We require the pressure that brings the lattice parameter a of AgBr (rock salt) to 5.74 Å (tolerance 0.01 Å). Runs were made with VASP 6.6.1 at the r2SCAN level. The settings that can be calculated are 0, 1, 2 and 4 GPa. Values in between cannot be run.

At 2 GPa the result is 5.71 Å. The value so far is too low. Since pressure usually shortens the lattice parameters, the next setting is 0 GPa, on the side this indicates. It gives 5.78 Å.

A straight line through the last two runs reaches the target at about 1.1 GPa. The nearest available setting is 1 GPa, which gives 5.74 Å. The result is within tolerance of the target of 5.74 Å, and the search closes here.